Finding the biaxial strain in the (001) plane that gives Si2GeN4 (Pm) a target density

Using PBE in VASP, we seek the biaxial strain in the (001) plane for which the density of Si2GeN4 (Pm) comes to 3.795 g/cm³, allowing a tolerance of 0.007 g/cm³. Runs were possible at 0, +1, +2 and +3 % and at no other settings, which limits the question to these points.

Starting at 0 %, the calculation returns 3.891 g/cm³. The value so far was too high. Because stretching a crystal usually lowers its density, the next run used +1 %, which gave 3.842 g/cm³. The straight line through the two latest points crosses the target at about +2.0 %, and the nearest available setting, +2 %, yields 3.794 g/cm³. This meets the target of 3.795 g/cm³ within the tolerance, and the search stops.